Search among 15 crystals that contain tin for a band gap of 4.424 eV, within 0.200 eV. Each candidate is calculated separately with GLLB-SC, using GPAW. Before these calculations, the structures were relaxed with PBEsol.

The following table lists the mean atomic mass of the candidates, which is known beforehand.

```
candidate    structure  mean atomic mass (u)
Ti4PdPt3Sn4      P-43m                   113
Si10Ge5Sn           P1                    48
HfSn3O8           Pmmm                    55
Hf3SnO8           Cmmm                    65
CdHgSnSe2S2         C2                    93
BaSrHfSnO6       F-43m                    62
ZnHgSnSe2S2         C2                    87
Si2SnO6           C2/c                    30
Ge5SnSe6            Pm                    80
Si5SnN8          F-43m                    27
Ga2SnO4           Ama2                    46
CdSnSe2            R3m                    97
Zn2SiSnO6           R3                    37
Hf3SnO8          P-4m2                    65
Si7SnC8             Pm                    26
```

For crystals that contain tin, earlier results indicate that the band gap is mostly smaller where the mean atomic mass is higher. The choice of candidates follows this trend. First candidate: CdHgSnSe2S2, with 1.779 eV. Since the value is below the target, we move to a lower mean atomic mass and take BaSrHfSnO6, whose mean atomic mass is 62 u. The result is 7.035 eV. A straight line through the last two results puts the target at a mean atomic mass of about 77 u. Of the remaining candidates, Ge5SnSe6 comes nearest (80 u). It gives 0.285 eV. To raise the result, Hf3SnO8 (Cmmm) is taken next, with a lower mean atomic mass of 65 u. It gives 4.569 eV. This crystal meets the target 4.424 eV within the tolerance, so it is the one sought. The search ends after four runs.